**Density of Ga2S3 (Cc) as a function of pressure**

For Ga2S3 (Cc), the pressure is sought that gives a density of 4.27 g/cm³, with a tolerance of 0.03 g/cm³. All runs use PBEsol in the unnamed plane-wave code. Only the settings 0, 2, 4 and 8 GPa are available for the calculations.

An initial run at 0 GPa returns 3.67 g/cm³. The current result is too low. It is known that pressure raises the density, so the search moves to 4 GPa, where the value is 4.01 g/cm³.

On a linear estimate the target lies at about 7.1 GPa. Of the settings available, 8 GPa is nearest. It gives 4.26 g/cm³. This is within the tolerance, and the search ends.

For reference, the complete set of runs is given below in the order of execution.

```
pressure (GPa),density (g/cm³)
0,3.67
4,4.01
8,4.26
```